### SrPb3 (Cu3Au type): dependence of the volume per atom on biaxial strain in the (001) plane

Calculations with PBEsol in Quantum ESPRESSO were used to find the biaxial strain in the (001) plane that brings the volume per atom of SrPb3 (Cu3Au type) to 29.55 Å³ within 0.05 Å³. Calculations are available only at -3, -2, -1 and 0 %.

The first run, at 0 %, gives 30.13 Å³. The result is too high. The side of the next step is fixed by the fact that stretching a crystal usually gives it more volume, and the run at -1 % gave 29.86 Å³.

From a straight line through the previous two runs, the target is expected at about -2.1 %. The next run was therefore made at -2 % and gives 29.54 Å³. This is within the tolerance, and the search ends after three runs.